The aim was to find which of 9 crystals that contain indium had a minimum direct gap of 0.7 eV, within 0.1 eV. The minimum direct gap was calculated with r2SCAN-L in VASP, one candidate at a time.

Values of the mean nearest-neighbour distance, taken from earlier calculations, were available for all candidates and are listed below.

```
candidate      structure  mean nearest-neighbour distance (Å)
NbInPt      half-Heusler                               2.7134
InAgGeSe4            I-4                               2.4683
Mg2InCuS4          I-42m                               2.3803
GaInN2              R-3m                               2.2002
Al2InAs3            P3m1                               2.4807
In2Ge2O7            C2/m                               1.8238
AlGaInN3            I4mm                               2.0008
AlGa2InAs4         P-42m                               2.4892
AlGa2InP4          P-42m                               2.3926
```

Among crystals that contain indium, a larger mean nearest-neighbour distance had mostly gone with a smaller minimum direct gap in earlier results, and the candidates were chosen accordingly.

1. The first candidate was AlGa2InP4, with a minimum direct gap of 1.7 eV.
2. Since the value was above the target, the search moved to a larger mean nearest-neighbour distance with NbInPt, at 2.7134 Å, which gave 0.5 eV.
3. The value lay below the target. Al2InAs3, with a smaller mean nearest-neighbour distance of 2.4807 Å, was calculated next and gave 1.1 eV.
4. The result exceeded the target, and AlGa2InAs4, whose mean nearest-neighbour distance was 2.4892 Å, was chosen for its larger mean nearest-neighbour distance. It gave 0.7 eV.

With this result, the crystal that had been sought was found after four runs.